### Screening crystals that contain cadmium for a given volume per atom

This section searches 11 crystals that contain cadmium for a volume per atom of 24.268 Å³ within 0.200 Å³, calculating one candidate after another with PET-OMat-S in UPET 0.3.1. The mean atomic mass of each candidate, known beforehand, is given in the table.

```
candidate,structure,mean atomic mass (u)
Cd4TeS3,Pmm2,84.18
MgCdHgS3,P3m1,72.25
ZnCdO2,P-6m2,52.45
HgCdTe2,Pmc2_1,142.05
Cd3As2,P4_2/nmc,97.41
MgCdAsCl,P3m1,61.77
CaCdPCl,Pmm2,54.73
Mg4Cd2P2I5Cl,I4/mmm,75.28
MgZnCd6Se5S3,Cm,78.45
Y2MgCdNi,Cmmm,74.64
Ga4CdAs4S,R3m,72.30
```

Among crystals that contain cadmium, a higher mean atomic mass has in earlier results mostly gone with a larger volume per atom. The choice of candidates follows this rule.

The first candidate is MgZnCd6Se5S3, with a volume per atom of 27.291 Å³. Since the value lies above the target, MgCdAsCl is chosen for its lower mean atomic mass of 61.77 u. It yields 29.289 Å³. Deviation: the result for MgCdAsCl lies further from the target, although its mean atomic mass suggested otherwise. The mean atomic mass is not decisive by itself. The search is continued. Since the value lies above the target, ZnCdO2 is chosen for its lower mean atomic mass of 52.45 u. It yields 14.201 Å³. A linear estimate gives about 58.67 u for the mean atomic mass required. Among the candidates not yet calculated, CaCdPCl is closest at 54.73 u. Its result is 24.301 Å³. With this result the crystal matches the target of 24.268 Å³ within the tolerance, and the search stops.